Which of 11 crystals that contain zinc has a transverse speed of sound of 3.4 km/s, to within 0.1 km/s? To answer this, candidates are calculated one after another with SevenNet-0+D3(BJ), using SevenNet. The volume per atom of each candidate is known from earlier calculations and is listed below.

```
candidate      structure  volume per atom (Å³)
Zn2BeCdTe2Se2       Cmm2                25.010
MgZnCdO3              Cm                13.438
MnZnCd2Te4            Cm                31.738
ZnAlAsSe             R3m                22.644
MgZnGa4O8          F-43m                10.596
MgHf2ZnO6             R3                11.545
ZnCd2HgTe4            Cm                33.044
Mg2Zn2CdO5           R3m                12.902
ZnSe            wurtzite                22.781
ZnAl2SiAs4         I-42m                22.250
ZnAl2Se2S2          Cmm2                21.827
```

The choice among the candidates draws on earlier results for crystals that contain zinc, in which those with a larger volume per atom mostly have a lower transverse speed of sound. The first candidate is ZnAl2Se2S2, whose transverse speed of sound comes out as 2.6 km/s. Since the value falls short of the target, the next candidate was chosen with a smaller volume per atom. This is Mg2Zn2CdO5, at 12.902 Å³, and the result was 2.6 km/s. The result lies below the target. Accordingly, MgZnGa4O8 was selected, whose volume per atom of 10.596 Å³ is smaller. Its calculation yielded 3.4 km/s. This identifies the crystal sought, and no further candidates need to be examined.